The aim is to identify, among 9 crystals of three elements, a crystal with an effective electron mass within 0.02 mₑ of 0.40 mₑ. The effective electron mass is obtained with PBEsol in GPAW for a single candidate at a time.

The table below gives, for each candidate, the band gap obtained in earlier calculations.

```
candidate              band gap (eV)
AlGa4As5 (Imm2)                0.659
HfPtGe (half-Heusler)          1.138
GeSn3O8 (Immm)                 0.967
AlIn2As3 (Cm)                  0.303
Al2SbAs (C222)                 1.054
KClO4 (I4_1/a)                 5.531
HfSn3S8 (R-3m)                 0.609
SnPb3F12 (P4/mmm)              1.736
HfSi3O8 (C2)                   5.199
```

The selection is guided by a trend found earlier for crystals of three elements: those with a larger band gap tend to have a larger effective electron mass.

1. For HfSi3O8, the first candidate, the calculation yields 0.61 mₑ.
2. Since the value is too high, SnPb3F12 is calculated next, its band gap (1.736 eV) being smaller. The result is 0.41 mₑ.

Since this result is within the tolerance, the crystal in question is the one looked for.